In this part we want to find which of 9 crystals that contain sulfur has an elastic constant C11 of 119.3 GPa, within 3.0 GPa. The elastic constant C11 is calculated for one candidate at a time with MACE-MPA-0 in MACE 0.3.16.

We start from the volumes per atom of the candidates, which were calculated before:

| candidate | structure | volume per atom (Å³) |
|---|---|---|
| AlGaIn2S6 | P-6m2 | 21.21 |
| SnS | rock salt | 25.14 |
| LaCoPS | P4/nmm | 18.26 |
| In2CS | R3m | 21.29 |
| Nb4CS2N | P-3m1 | 13.55 |
| BaPbSO2 | P4/mmm | 20.47 |
| Sc2Se2S | P-6m2 | 25.45 |
| HfSnS4 | I-4 | 32.16 |
| Hg2SeS | R-3m | 23.26 |

For crystals that contain sulfur, a larger volume per atom usually goes along with a lower elastic constant C11, based on earlier results. This helped us choose the next candidate.

We started with HfSnS4, which gives 13.8 GPa. The result is too low. Hg2SeS, with a volume per atom of 23.26 Å³, is a candidate with a smaller volume per atom, and it gives 83.9 GPa. A straight line through the last two results puts the target at a volume per atom of about 18.77 Å³. Of the candidates left, LaCoPS comes nearest (18.26 Å³), and it gives 158.0 GPa. Drawing a straight line through the two latest results, we expect the target near a volume per atom of 20.87 Å³. The closest remaining candidate is AlGaIn2S6 at 21.21 Å³, which gives 119.6 GPa. Since this is within the tolerance of the target, we can stop here.